### Finding the pressure that gives GeBr4 (P2_1/c) the wanted lattice parameter c

At which pressure does the lattice parameter c of GeBr4 (P2_1/c) reach 9.75 Å, within 0.03 Å? We answer this with MACE-MPA-0+D3(BJ) calculations in MACE. We pick the answer from 0, 1, 2 and 3 GPa, because those are the only settings we can run.

Starting at 0 GPa, we obtain 10.40 Å. So far the result is too high. We know that pressure usually shortens the lattice parameters, so the next run uses 1 GPa and gives 10.05 Å. From the last two runs, a linear estimate gives about 1.9 GPa. The nearest setting we can use is 2 GPa, and it gives 9.84 Å. We keep going the same way and try 3 GPa, which gives 9.69 Å. We find no setting that hits 9.75 Å. The results for 2 GPa and 3 GPa sit on either side of it, both outside the tolerance. Of the two, 3 GPa is closer, with 9.69 Å. A straight line through both results crosses 9.75 Å near 2.6 GPa.

The table below lists every run described above, in the order we made them.

| pressure (GPa) | c (Å) |
|---|---|
| 0 | 10.40 |
| 1 | 10.05 |
| 2 | 9.84 |
| 3 | 9.69 |